The pressure is sought at which NbPtS4 (C2/m) has a lattice parameter c of 5.915 Å (tolerance 0.002 Å). Runs are done with LDA in SIESTA. The search is confined to 0, 0.5, 1 and 1.5 GPa, since runs are possible at these settings only.

A first run at 1 GPa gives a value of 5.893 Å. The result so far is too low, and pressure usually shortens the lattice parameters. On that basis the search continues with 0 GPa, which returns 5.914 Å. This agrees with the target within tolerance, which ends the search.